**Target volume per atom of HfGa5Co (P4/mmm): scan in biaxial strain in the (001) plane**

For HfGa5Co (P4/mmm), the biaxial strain in the (001) plane is varied until the volume per atom is within 0.020 Å³ of 16.500 Å³. All runs use optB88-vdW in SIESTA 5.4.2. The data set contains runs at -0.5, 0, +0.5 and +1 % and at no other settings.

Run 1: 0 %, result 16.402 Å³. +1 % is chosen next. The value so far is too low, and stretching a crystal usually gives it more volume. The run with +1 % gives 16.610 Å³.

Fitting a straight line to the last two results puts the target near +0.47 %. The run at +0.5 %, the closest available setting, gives 16.507 Å³. This value meets the target within the tolerance, and the search is finished after three runs.